We ask which of 12 crystals that contain aluminium has an effective hole mass of 0.86 mₑ, within 0.03 mₑ. The effective hole mass is calculated with LDA in GPAW, one candidate at a time. The geometries were taken from an earlier relaxation with r2SCAN.

As a starting point, the following table gives the band gap of each candidate, taken from earlier calculations.

| candidate | structure | band gap (eV) |
|---|---|---|
| LuAlGa2S6 | R3 | 1.1 |
| AlGeP | P3m1 | 0.7 |
| AlGa4As5 | R3m | 0.5 |
| AlTlCdTe4 | I-4 | 0.5 |
| AlAg2BS4 | I-4 | 1.8 |
| Al3Ga3SbAs3P2 | Cm | 0.7 |
| AlGa2InP4 | Amm2 | 1.2 |
| Ga3AlN4 | P3m1 | 2.4 |
| AlGaInP3 | Cm | 1.4 |
| AlGaInBP4 | Pm | 0.6 |
| Al3SbAs2 | I-4m2 | 1.0 |
| YAlP2 | P3m1 | 1.2 |

Within crystals that contain aluminium, earlier results link a larger band gap to a larger effective hole mass in most cases, which offers a guide for the search. The search starts with Al3Ga3SbAs3P2, whose effective hole mass is found to be 0.20 mₑ. As the value is too low, the next candidate should have a larger band gap. For AlAg2BS4, with 1.8 eV, the calculation gives 0.86 mₑ. This crystal is therefore the one being looked for, and the search stops.